**Crystals of two elements screened by maximum zone-centre phonon frequency without LO shift**

This search looks among 9 crystals of two elements for a maximum zone-centre phonon frequency without LO shift of 409 cm⁻¹ within 9 cm⁻¹. Candidates are taken one by one, and each is calculated with vdW-DF-C09 in SIESTA. From earlier calculations we already know the volume per atom of every candidate, as the following table shows.

| candidate | structure | volume per atom (Å³) |
|---|---|---|
| MoP | WC type | 14.349 |
| TaSe2 | P6_3/mmc | 21.835 |
| MnTe | NiAs type | 21.594 |
| MgCl2 | Pnnm | 21.370 |
| BiSb | R3m | 33.103 |
| Al3S4 | Fd-3m | 18.304 |
| CaCl2 | R-3m | 26.162 |
| SrBr2 | rutile | 36.802 |
| NiBr2 | R-3m | 22.368 |

The choice is guided by earlier results for crystals of two elements, in which a larger volume per atom mostly goes with a lower maximum zone-centre phonon frequency without LO shift.

We start with TaSe2, which gives 263 cm⁻¹.

This is too low, so we move to a crystal with a smaller volume per atom: MoP, with 14.349 Å³. It gives 412 cm⁻¹.

With this result inside the tolerance, the search stops here, after two runs.